Search over biaxial strain in the (0001) plane for a target band gap of SiC (P6_3mc)

The question addressed is at which biaxial strain in the (0001) plane the band gap of SiC (P6_3mc) reaches 1.769 eV, within 0.020 eV. This is answered by PBEsol calculations in Quantum ESPRESSO 7.5. For this question, results can be obtained at -3.6, -2.4, -1.2 and 0 % only.

A first run was made at 0 %, giving 2.119 eV.

The first run used an extreme setting and gave too high a value. The search can therefore proceed in one direction only, and -2.4 % is selected next. The result is 1.902 eV.

A straight line through the last two runs reaches the target at about -3.9 %. The nearest available setting, -3.6 %, was run next and gave 1.760 eV.

This agrees with the target of 1.769 eV within the tolerance. The search is therefore completed, after three runs.